Using PBEsol in the unnamed code, we search for the share of Pb replaced by Cd at which the volume per atom of PbTe (rock salt) equals 30.11 Å³ within 0.30 Å³. The available settings are limited to 0, 25, 50, 75 and 100 %.

Starting at 25 % gives 31.85 Å³. The value is too high. With one run the direction is unknown, so we try 0 %, which gives 33.43 Å³.

A straight line through the last two runs reaches the target at about 53 %. The nearest available setting, 50 %, gives 30.23 Å³. The result meets the target of 30.11 Å³ within tolerance, and the search is complete.

The table lists every run above in the order it was made.

```json
[
  {"share replaced (%)": 25, "volume per atom (Å³)": 31.85},
  {"share replaced (%)": 0, "volume per atom (Å³)": 33.43},
  {"share replaced (%)": 50, "volume per atom (Å³)": 30.23}
]
```